For SiC (P6_3mc), the in-plane stress depends on biaxial strain in the (0001) plane. The aim is a value of -2.222 GPa, within 0.500 GPa. The calculations are done with CHGNet 0.3.0 in the chgnet package. The settings at which a calculation may be performed are restricted to -1.5, -0.75, +0.75 and +1.5 %.

The search begins at -1.5 %. There the value is -5.460 GPa. So far the result was too low. It is known that more stretching needs more tensile stress. That pointed to +0.75 % as the next setting. The run gave 2.367 GPa. A straight line through the last two runs reaches the target at about -0.57 %. The nearest available setting is -0.75 %. It gives -2.211 GPa. The value is close enough to the target. No further runs are needed.